The Debye temperature of crystals of space group Cmmm: a screening study

Which of 13 crystals of space group Cmmm has a Debye temperature of 451 K, within 10 K? The Debye temperature is calculated with PBEsol in Quantum ESPRESSO, one candidate at a time.

Earlier calculations give the following values of volume per atom for the candidates.

| candidate | volume per atom (Å³) |
|---|---|
| ZrGe2SnO8 | 11.0 |
| Na2YS2F | 21.4 |
| SrCaCu4Si4 | 16.3 |
| SiGe2PbO8 | 10.0 |
| SnSiO4 | 9.9 |
| NbAl | 16.4 |
| ScAsO4 | 10.7 |
| ScHfCo4Si4 | 13.1 |
| ScPO4 | 9.5 |
| ScZrCo4Si4 | 13.2 |
| Al3Pd5 | 14.2 |
| ScSbO4 | 11.9 |
| TiMo3 | 15.3 |

As a guide, earlier data on crystals of space group Cmmm show that the Debye temperature is mostly lower for those whose volume per atom is larger.

For SiGe2PbO8, the first candidate, the Debye temperature comes out as 602 K. With the result too high, the search turns to a larger volume per atom. ScZrCo4Si4, with 13.2 Å³, gives 592 K. Since the value exceeds the target, a crystal with a larger volume per atom is chosen next. This is NbAl, at 16.4 Å³, which gives 458 K. The search ends here, since this crystal meets the target within the tolerance.